Among 11 nitrogen-doped crystals that contain carbon, we search for one with a substitution energy of 0.5 eV within 0.1 eV. Candidates are computed one by one using PBEsol in Quantum ESPRESSO 7.5.

As a starting point, the table below gives the distance to the site's neighbours of each candidate from earlier calculations.

```
candidate    crystal structure                            defect  mean distance to neighbours (Å)
Si3Ge2Sn2C3               P3m1         N-doped, cell of 30 atoms                           1.8185
SiC                     P6_3mc         N-doped, cell of 32 atoms                           1.9169
Ti4AlInC2                P-6m2         N-doped, cell of 32 atoms                           2.0801
HfSi4C5                    I-4         N-doped, cell of 40 atoms                           1.9292
C                            –  N-doped, sheet, cell of 32 atoms                           1.4055
HfMoC                     P31m         N-doped, cell of 27 atoms                           2.1589
TaC                  rock salt         N-doped, cell of 32 atoms                           2.2757
TaSiC2                  P6_3mc         N-doped, cell of 32 atoms                           1.9916
Si2GeC                   P-4m2         N-doped, cell of 32 atoms                           1.9932
Nb4C3                     R-3m         N-doped, cell of 28 atoms                           2.2515
ZrC                  rock salt         N-doped, cell of 32 atoms                           2.3298
```

Earlier results for nitrogen-doped crystals that contain carbon indicate that those with a larger distance to the site's neighbours mostly have a lower substitution energy, which is used to guide the search. The first candidate, N-doped Si2GeC, gives a substitution energy of −0.4 eV. A smaller distance to the site's neighbours is needed, and N-doped SiC (1.9169 Å) is calculated next, returning −0.3 eV. Next is N-doped Si3Ge2Sn2C3, whose distance to the site's neighbours of 1.8185 Å is smaller. Its result is −0.7 eV. The result for N-doped Si3Ge2Sn2C3 moved away from the target, against the rule of thumb, so distance to the site's neighbours is not the only factor. The search continues. Since the value is too low, N-doped C is tried next, having a smaller distance to the site's neighbours of 1.4055 Å. It yields 0.5 eV. This identifies the crystal sought, which concludes the search.